We now ask at which isotropic strain the shortest interatomic distance of B (diamond) reaches 1.66 Å, to within 0.01 Å, and we answer this with calculations using PBE in the unnamed plane-wave code. Here the choice is limited: a run can be performed at -5.95, -2.17, 0 and +0.78 %, and at no other setting.

At 0 %, the first calculation gives a value of 1.75 Å.
We know that stretching the lattice lengthens the bonds. With the current value too high, this points us toward -5.95 %, and the run there gives 1.65 Å.
This meets the target of 1.66 Å within the tolerance, which brings the search to an end.